Among 9 films with (100) faces, the aim is to find one whose work function equals 4.6 eV to within 0.1 eV. Candidates are calculated one after another with PBE in CP2K.

Earlier calculations give the mean nearest-neighbour distance of each candidate, listed in the following table.

```
candidate       crystal structure                     film  mean nearest-neighbour distance (Å)
NiSi(100)                       –  10 Å, Si at the surface                                2.279
W3P2C(100)                      –    9 Å, C at the surface                                2.304
Pt2Si(100)                 I4/mmm                    7.9 Å                                2.461
ScCu2PS2(100)              I4/mmm                    7.3 Å                                2.345
WMoSi2Ge2(100)                  –   8 Å, Ge at the surface                                2.627
Ti2TaSi3(100)                   –  11 Å, Ta at the surface                                2.645
RuO2(100)                  rutile                    4.5 Å                                1.910
AlNiPtAs(100)              Pmn2_1                    5.6 Å                                2.406
TaW(100)                     Cmmm                   12.8 Å                                2.724
```

Among films with (100) faces, a larger mean nearest-neighbour distance mostly goes with a smaller value of work function, according to earlier results. The search makes use of this. The search starts with Pt2Si(100), whose work function comes out as 5.3 eV. Too high a value calls for a larger mean nearest-neighbour distance, so TaW(100) (2.724 Å) follows. It gives 3.9 eV. The last two results, joined by a straight line, point to a mean nearest-neighbour distance of about 2.593 Å. WMoSi2Ge2(100), with 2.627 Å, is the closest remaining candidate and gives 4.6 eV. This is the crystal that was looked for, and the search ends.